# Finding the biaxial strain in the (110) plane at which CoNiPd2 (P4/mmm) reaches a target volume per atom

In this protocol the biaxial strain in the (110) plane is varied until the volume per atom of CoNiPd2 (P4/mmm), calculated with MACE-MPA-0 in MACE, matches 13.655 Å³ within 0.040 Å³. The setup permits computations at -1.5, 0, +1.5 and +3 %, and no further settings are included in the series.

Starting at 0 %, we obtain 13.385 Å³.

As the current result is too low and stretching a crystal usually gives it more volume, the search continues on the side this indicates, with +1.5 %. That run gives 13.640 Å³. The result therefore agrees with the target of 13.655 Å³ within the tolerance, and no further runs are needed.